# Finding the shear strain between [0001] and [1-100] that gives TiB2 (P6/mmm) a chosen minimum optical phonon frequency

The question here is at which shear strain between [0001] and [1-100] the minimum optical phonon frequency of TiB2 (P6/mmm) reaches 348.7 cm⁻¹, to within 0.5 cm⁻¹. We answer it with SevenNet-0 calculations in SevenNet. Keep in mind that the search is limited to the settings 0, +1.12, +2.25 and +3.38 %, because runs can only be carried out at these.

A first run at 0 % returns 349.8 cm⁻¹. With the starting setting at one extreme and its result too high, the remaining options all lay in one direction. Following that direction, +2.25 % was run next and gave 345.0 cm⁻¹. Since the target falls between what we got at 0 % and at +2.25 %, the next run is at +1.12 %, in between. The result is 348.6 cm⁻¹. This meets the target within the tolerance, and the search stops here. All together, three runs were made.

For reference, all of these runs are collected in the following table, in the order they were carried out.

| strain (%) | min. optical phonon at Γ (cm⁻¹) |
|---|---|
| 0 | 349.8 |
| 2.25 | 345.0 |
| 1.12 | 348.6 |